Among 12 crystals that contain oxygen, one with a shear modulus of 32 GPa (tolerance 4 GPa) is sought. The shear modulus is calculated candidate by candidate using PBE in CP2K.

Previously calculated values of the formation energy are as follows for each candidate.

```
candidate           formation energy (eV/atom)
Ca3SnO (Pm-3m)                          -1.612
Li3AuO (Pm-3m)                          -1.198
GaInCu2O4 (P-3m1)                       -1.136
CsLiTeO4 (I-4)                          -1.254
GaBiO3 (R32)                            -1.220
HfSiO4 (I4_1/amd)                       -3.164
Ba2TiTaO6 (Fm-3m)                       -3.070
ZrHfTiSiO8 (I-4m2)                      -3.151
Ag2O (Pn-3m)                            -0.072
LaLuO3 (P6_3/mmc)                       -3.435
ReMoO6 (P4mm)                           -1.787
BaSrSO (R3m)                            -2.284
```

Candidates are picked using a trend seen in earlier results for crystals that contain oxygen, where a higher formation energy mostly goes with a lower shear modulus.

The first candidate is Ca3SnO, with a shear modulus of 46 GPa. As the result is too high, the search moves to a higher formation energy, choosing Li3AuO (-1.198 eV/atom). This gives 33 GPa. This is the crystal being sought, so the search ends here.